### Finding among crystals that contain selenium a crystal with a target Fermi velocity

Out of 10 crystals that contain selenium, the aim was to find one with a Fermi velocity of 3.4 ×10⁵ m/s, allowing 0.2 ×10⁵ m/s. Candidates were calculated one after another with PBEsol in VASP. The mean atomic mass of each candidate was already known and was listed in the table below.

| candidate | mean atomic mass (u) |
|---|---|
| MnFeSeS (R3m) | 55.45 |
| Mn2SeS (P3m1) | 55.23 |
| Cd2SeO (R-3m) | 79.95 |
| AuBiSeO (R3m) | 125.23 |
| CdCuSe2 (R3m) | 83.47 |
| VCrSe2 (P-3m1) | 65.22 |
| GaCuSe2 (P3m1) | 72.80 |
| CuSe (rock salt) | 71.26 |
| GeSnSeC (R3m) | 70.58 |
| CrNiSe2 (P-3m1) | 67.16 |

The choice was guided by earlier results for crystals that contain selenium: among them, a higher mean atomic mass mostly came with a higher Fermi velocity.

The search started with MnFeSeS. Its Fermi velocity was 3.1 ×10⁵ m/s. Since the value was below the target, the search moved to a higher mean atomic mass with VCrSe2, at 65.22 u, which gave 2.3 ×10⁵ m/s. The rule of thumb failed for VCrSe2, whose result moved away from the target. Since mean atomic mass evidently did not settle the matter alone, we carried on. Since the value was below the target, the search moved to a higher mean atomic mass with GaCuSe2, at 72.80 u, which gave 2.6 ×10⁵ m/s. The last value fell short of the target, so Cd2SeO, with its higher mean atomic mass of 79.95 u, was calculated next, giving 3.5 ×10⁵ m/s. This crystal met the target within the tolerance, and the search ended after four runs.